Which pressure gives CuAgO4 (Amm2) a lattice parameter c of 9.61 Å within 0.02 Å? Runs with PBEsol in VASP answer this. The available settings are limited to 0, 2.5, 5 and 7.5 GPa.

Starting at 0 GPa, the result is 9.94 Å. The result is too high, and pressure usually shortens the lattice parameters. The search therefore continues with 5 GPa, giving 9.61 Å. That matches 9.61 Å within tolerance, and the search stops here, after two runs.